### Tuning the lattice parameter c of Cd2SeS (P3m1) by share of Se replaced by Te

At which share of Se replaced by Te does the lattice parameter c of Cd2SeS (P3m1) come to 7.2088 Å, within 0.0100 Å? Calculations with PBE in VASP 6.6.1 answer this. Runs are available only at the following settings: 0, 25, 50, 75 and 100 %.

The search starts at 100 %, which gives 7.2760 Å.

A first run at the edge of the range gave too high a value. There is nothing further out to try, so the search moves inward to 50 %, which yields 7.1377 Å.

A straight line through the last two runs reaches the target at about 76 %. The nearest available setting is 75 %, which gives 7.2044 Å.

That is within the tolerance of the target, so the search ends after three runs in total.